The aim is to establish the biaxial strain in the (001) plane for which the mean nearest-neighbour distance of BaZrO3 (cubic perovskite) lies within 0.002 Å of 2.305 Å. To this end, runs at several settings were made with rigid-ion Morse in LAMMPS. The available settings are restricted to 0, +1.5, +3 and +4.5 %, and no intermediate values can be computed.

The initial run is made at 0 %. It gives 2.272 Å. The value obtained so far is too low. Since stretching a crystal usually moves its atoms apart, the next run is made at +1.5 %, which gives 2.282 Å.

A linear estimate from the last two results places the target near +4.9 %. The run is therefore made at +4.5 %, the closest setting available, and yields 2.304 Å. The result is thus close enough to the target, and the search is complete after three runs.